Finding the biaxial strain in the (001) plane at which HgH4C4N2Cl2 (C2/m) reaches a set minimum direct gap

This search looks for the biaxial strain in the (001) plane at which the minimum direct gap of HgH4C4N2Cl2 (C2/m) equals 2.431 eV within 0.005 eV. Each run is a PBE+D3(BJ) calculation in VASP 6.6.1. Calculations can be run at -1.6, -0.8, 0, +0.8 and +1.6 %, but not at values in between or beyond these.

Starting at 0 %, I get 2.417 eV.

Since the result is too low and one point does not show the direction, I add a run at +0.8 %. It yields 2.440 eV.

The search ends without a match. The target of 2.431 eV lies between the results for 0 % and +0.8 %, two neighbouring settings, but neither result is within the tolerance. The closest is +0.8 %, with 2.440 eV. A straight line between the two results reaches the target at about +0.49 %.